The question here is at which strain along [0001] under uniaxial stress the volume per atom of Si5Ge (P3m1) reaches 20.73 Å³, within 0.03 Å³. We answer it with PBE calculations in GPAW. The available settings are limited to -2, -1, 0, +1 and +2 %.

At 0 %, the first calculation yields 21.02 Å³.

Our current value is too high, and stretching a crystal usually gives it more volume. The search therefore moves to -1 %, which gives 20.88 Å³.

The last two runs, joined by a straight line, put the target at roughly -2.1 %. At -2 %, the closest setting to that, the result is 20.74 Å³.

The result is close enough to the target, so we are done after three runs.